### Matching a wanted minimum direct gap in Sr2ZrSnO6 (I4/m) by changing the biaxial strain in the (001) plane

At what biaxial strain in the (001) plane does Sr2ZrSnO6 (I4/m) reach a minimum direct gap of 4.16 eV, to within 0.01 eV? I run rVV10 calculations in VASP 6.6.1 to answer that. The structures come from an earlier relaxation with r2SCAN, not with the method used here. I can run the calculations at 0, +0.75, +1.5 and +2.25 % and at no other settings.

Starting at +0.75 %, I get a value of 4.09 eV. That falls short of the target, but one run alone does not show which way to go. At +2.25 % I get 3.95 eV. A straight line through the last two results points to about 0.00 %. I run 0 %, the closest setting available, and it gives 4.16 eV. That is within the tolerance, and the search stops here.